## Looking through crystals of space group Imm2 for a target electronic permittivity

The question was which of 11 crystals of space group Imm2 comes to an electronic permittivity of 4.54, within 0.30. I calculated the electronic permittivity one candidate at a time with PBE in the unnamed plane-wave code.

From earlier calculations, the band gap of each candidate is already known, as the table below shows.

| candidate | band gap (eV) |
|---|---|
| Zr3Si3N8 | 1.0 |
| CsAlBrF2 | 2.9 |
| Hf3Si3N8 | 1.3 |
| CsInBrF2 | 2.9 |
| K2NaLiAu4S4 | 2.1 |
| AlGa2P3 | 1.7 |
| Al2InAs2P | 1.3 |
| Al3As2P | 1.5 |
| CsGaBrF2 | 3.2 |
| Si3Ge3N8 | 2.1 |
| YScInN3 | 1.2 |

Earlier results for crystals of space group Imm2 show that those with a larger band gap mostly have a lower electronic permittivity, and I used this to guide the choice.

The first candidate was Zr3Si3N8, with an electronic permittivity of 7.85. Since the result was above the target, I moved to K2NaLiAu4S4, with a larger band gap of 2.1 eV, and got 4.66. That matches 4.54, so this crystal is the one the search was after.